Solving for strain along [001] under uniaxial stress at a prescribed Young's modulus of C (diamond)

Task: find the strain along [001] under uniaxial stress at which C (diamond) has a Young's modulus of 1139.1 GPa (tolerance 3.0 GPa). Method: PBEsol, in Quantum ESPRESSO 7.5. The admissible settings are -1, 0, +1 and +2 %, and no others.

The first run is at +1 % and gives 1117.9 GPa.

Since the value is too low and one run cannot show the direction, the next run is at +2 %. It gives 1096.7 GPa.

The linear estimate is about 0.0 %, and the nearest setting available is 0 %. It gives 1138.2 GPa.

The target is 1139.1 GPa, and this result is within the tolerance. Total: three runs.